# Picking from films with (001) faces a crystal with the right ionisation energy

To find a crystal with an ionisation energy of 6.005 eV (within 0.100 eV) among 15 films with (001) faces, I ran PBEsol calculations in Quantum ESPRESSO 7.5, one candidate after another. From earlier calculations, the mean nearest-neighbour distance of each candidate is as follows:

\begin{tabular}{lrrr}
\hline
candidate & crystal structure & film & mean nearest-neighbour distance (Å) \\
\hline
BaWO4(001) & I4\_1/a & 6.3 Å & 1.931 \\
LiCl(001) & rock salt & 12.8 Å & 2.484 \\
Ta2ZnO6(001) & P4\_2/mnm & 13.7 Å & 1.916 \\
PbS(001) & rock salt & 17.7 Å & 2.786 \\
BiSeCl(001) & Pnma & 7.5 Å & 2.770 \\
InCl(001) & – & 9 Å, In at the surface & 2.786 \\
HfO2(001) & P2\_1/c & 10.3 Å & 2.012 \\
Al4GeO8(001) & C2/m & 15.1 Å & 1.791 \\
TiO2(001) & P4\_2/mnm & 4.4 Å & 1.861 \\
SrHfO3(001) & Pnma & 5.7 Å & 2.061 \\
CdAs(001) & Pbca & 8.0 Å & 2.543 \\
PbF2(001) & P4\_12\_12 & 6.0 Å & 2.308 \\
CaSe(001) & rock salt & 11.8 Å & 2.901 \\
SiGeO4(001) & P2\_1 & 14.1 Å & 1.647 \\
NaLiV2O6(001) & C2/c & 8.0 Å & 1.789 \\
\hline
\end{tabular}

Past results for films with (001) faces show the mean nearest-neighbour distance and ionisation energy moving in opposite directions for the most part, with a larger mean nearest-neighbour distance generally meaning a lower ionisation energy. That shaped the order of the search. The search began with BaWO4(001), giving 6.785 eV. With the result too high, I turned to PbF2(001), which has a larger mean nearest-neighbour distance (2.308 Å), and obtained 5.963 eV. This crystal fits the target, so no further candidates needed checking.